The task is to find, among 8 crystals of space group Pmn2_1, a crystal with a formation energy of -0.589 eV/atom, give or take 0.040 eV/atom. Calculations with PBE, carried out in CP2K, are made for one candidate after another.

The mean nearest-neighbour distance of every candidate is already known from earlier calculations, as the following table shows.

```json
[
  {"candidate": "Lu2Ru2SiGe", "mean nearest-neighbour distance (Å)": 2.62},
  {"candidate": "TaSeO", "mean nearest-neighbour distance (Å)": 2.12},
  {"candidate": "TaTeO", "mean nearest-neighbour distance (Å)": 2.31},
  {"candidate": "NiPtSiGe", "mean nearest-neighbour distance (Å)": 2.40},
  {"candidate": "GaPt2Sb", "mean nearest-neighbour distance (Å)": 2.62},
  {"candidate": "CoSbS", "mean nearest-neighbour distance (Å)": 2.36},
  {"candidate": "TiCoGe2", "mean nearest-neighbour distance (Å)": 2.47},
  {"candidate": "TaSO", "mean nearest-neighbour distance (Å)": 2.09}
]
```

In earlier results for crystals of space group Pmn2_1, a larger mean nearest-neighbour distance has mostly been accompanied by a higher formation energy. We use this trend to decide which of the candidates to examine. The first candidate is TaSeO, and its formation energy comes out as -1.409 eV/atom. That result is too low, so a crystal with a larger mean nearest-neighbour distance comes next: CoSbS, whose mean nearest-neighbour distance is 2.36 Å. It gives -0.296 eV/atom. From the last two points, a straight line reaches the target at a mean nearest-neighbour distance of about 2.30 Å. We therefore calculate TaTeO, whose mean nearest-neighbour distance of 2.31 Å is closest, and obtain -1.233 eV/atom. The results gathered so far, read alongside the rule that steered the search, point to a mean nearest-neighbour distance somewhere between 2.31 Å and 2.36 Å for the crystal we are looking for. None of the remaining candidates lies in that range, so the search stops here. Of all the crystals computed, CoSbS came nearest, at -0.296 eV/atom.